At which strain along [100] under uniaxial stress does MnPtTe2 (Pmma) reach a volume per atom of 20.498 Å³, within 0.020 Å³? We answer this with PBEsol calculations in the unnamed plane-wave code. Any run has to use one of -1, 0, +1 and +2 %.

We start at 0 % and obtain 20.612 Å³.
Next comes −1 %, chosen because stretching a crystal usually gives it more volume and the value so far is too high. This run gives 20.497 Å³.
This lies within the tolerance of the target, so the search ends after two runs.
An interpolation between runs gives about −0.99 % for exactly 20.498 Å³.